Using MACE-MPA-0 in MACE 0.3.16, I search for the thickness of a film with (001) faces at which the mean nearest-neighbour distance of Hg (bcc) equals 3.452 Å, within 0.007 Å. The settings at which I am able to carry out runs are 3.8, 5.7, 7.6 and 9.4 Å.

I start with a run at 3.8 Å and obtain 3.698 Å. Since I began at an extreme setting and the value was too high, every remaining candidate lies on one side of it. I therefore move to 5.7 Å and obtain 3.521 Å. I am moving the right way but have not arrived yet. The next run, at 9.4 Å, gives 3.450 Å. With this I have reached 3.452 Å within the tolerance, after three runs in all.